The aim is to identify, among 11 crystals of the NiAs type, one with a shear modulus of 90.7 GPa within 5.0 GPa, and to this end the candidates are calculated one at a time with PBEsol in Quantum ESPRESSO 7.5. The volume per atom of each candidate, known from earlier calculations, is listed in the following table.

| candidate | volume per atom (Å³) |
|---|---|
| MgSe | 20.3 |
| BeTe | 18.7 |
| VAs | 14.7 |
| TiSi | 16.4 |
| PdSb | 20.2 |
| GaN | 9.6 |
| SiC | 8.3 |
| CdS | 20.1 |
| NiSb | 16.9 |
| VP | 12.9 |
| TiN | 9.3 |

The choice of candidates is guided by earlier results for crystals of the NiAs type, in which the shear modulus is mostly lower where the volume per atom is larger. The first crystal calculated is CdS, which gives 16.0 GPa. Since this is too low, a crystal with a smaller volume per atom is taken next: VAs, with a volume per atom of 14.7 Å³, which gives 89.9 GPa. It follows that this is the crystal being looked for, found after two runs.